I want the biaxial strain in the (0001) plane that brings the strain normal to the plane of RhRu5 (P-3m1) to 1.493 %, within 0.100 %, and I find it through r2SCAN+rVV10 calculations in VASP 6.6.1. Calculations can be run at -2.4, -1.2, +1.2 and +2.4 %, but not at values in between or beyond these.

I start at +1.2 %, which gives -0.714 %.

At this point the result was too low. It is known that a crystal that is stretched in a plane usually gets thinner across it, so the next run used -2.4 % and gave 1.493 %.

This result is close enough to the target of 1.493 %, and I end the search after two runs.